The elastic constant C44 was to come to 31.03 GPa, within 3.00 GPa, for one of 11 crystals of space group P4/mmm that contain silver. The candidates were calculated singly with PBEsol in the unnamed code. Values of the mean nearest-neighbour distance from earlier calculations are given below for all candidates.

```
candidate,mean nearest-neighbour distance (Å)
AgPt,2.751
SrCd2Ag,3.042
Cu2AgRh,2.578
Co2AgMo,2.572
La2CuAg,3.130
SrZn2Ag,2.827
TiGa2Ag,2.774
Ta2Al5Ag,2.747
VAg3,2.770
Zn2CuAg,2.568
SrAl2Ag,2.912
```

For crystals of space group P4/mmm that contain silver, a larger mean nearest-neighbour distance had mostly gone with a lower elastic constant C44 in earlier results, and this was used to decide which candidate to try.

For VAg3, the first candidate, the elastic constant C44 came out as 64.53 GPa.

The result was too high. Next came SrCd2Ag, with a larger mean nearest-neighbour distance of 3.042 Å, which gave 29.71 GPa.

That result was within the tolerance, and the search among the crystals ended with this one.